## Screening crystals that contain germanium for a set value of minimum direct gap

Among 11 crystals that contain germanium, one is sought whose minimum direct gap equals 4.1 eV to within 0.2 eV. Candidates are calculated one by one with PBEsol in Quantum ESPRESSO. All structures had been relaxed with PBE before these calculations.

The table gives the known mean atomic mass for every candidate.

```
candidate   structure  mean atomic mass (u)
CsGeI2Cl         Pmmm                    99
ZnGeO3            R-3                    37
ZrHf2GeO8          Cm                    54
SiGe               Pm                    50
HfGeO4           Cmmm                    53
SiGe             R-3m                    50
Si5GeN8            Cc                    23
Si3GeO8          Cmmm                    24
Zn5GeO6          P3m1                    41
Si3Ge3N8          P-6                    30
ZrHfSiGeO8        I-4                    42
```

Among crystals that contain germanium, a higher mean atomic mass has mostly gone with a smaller minimum direct gap in earlier results. The choice of candidates follows this.

For the first candidate, ZrHf2GeO8, the calculated minimum direct gap is 2.9 eV.

The result falls short of the target. The next candidate should have a lower mean atomic mass, and Zn5GeO6, at 41 u, is chosen. It yields 0.8 eV.

The value for Zn5GeO6 went against the rule of thumb, away from the target. This shows that the mean atomic mass does not account for everything. The search carries on. A value below the target calls for a lower mean atomic mass. The choice is Si5GeN8, whose mean atomic mass is 23 u, and its result is 4.1 eV.

The search is complete. This crystal is the one that was looked for.